**Identifying crystals of space group R3m with a target bulk modulus**

Which of 9 crystals of space group R3m has a bulk modulus of 145.5 GPa, within 1.0 GPa? To answer this, the bulk modulus is calculated candidate by candidate at the PET-OMat-S+D3(BJ) level using UPET 0.3.1. The table below gives the volume per atom of each candidate, taken from previous calculations.

| candidate | volume per atom (Å³) |
|---|---|
| CdSiN2 | 12.174 |
| MnBiSbTe4 | 29.979 |
| Zn2TeSe | 25.423 |
| Cs4CdAsP | 45.818 |
| Cd5TeSe2S2 | 28.376 |
| HgZnTe2 | 31.604 |
| ScSb3Te2Se4 | 27.422 |
| Mg5TeSe2S2 | 25.622 |
| Mg2AsBr | 27.898 |

Earlier results for crystals of space group R3m indicate that those with a larger volume per atom mostly have a lower bulk modulus, and this trend guides the choice of candidates.

The search starts with Zn2TeSe, yielding 53.4 GPa. Since the result lies below the target, the next candidate should have a smaller volume per atom. The choice is CdSiN2 (12.174 Å³), giving 145.2 GPa. This crystal therefore meets the criterion of 145.5 GPa, and the search concludes after two runs.